Using SevenNet-0 in SevenNet 0.13.0, we look for the share of Se replaced by S at which InAgSe2 (I-42d) reaches a density of 5.30 g/cm³, allowing a deviation of 0.04 g/cm³. Runs exist for 0, 25, 50, 75 and 100 % and for no other settings, so the question has to be answered on this grid.

The first run, at 0 %, gives 5.43 g/cm³. Since the first run, made at the end of the range, gave a value that was too high, every setting that could lower it lies on the same side. We take 50 % next and find 5.10 g/cm³. A linear estimate based on the last two runs places the target at roughly 20 %. At 25 %, the closest setting we can use, the result is 5.28 g/cm³. This agrees with the target within the tolerance, which concludes the search.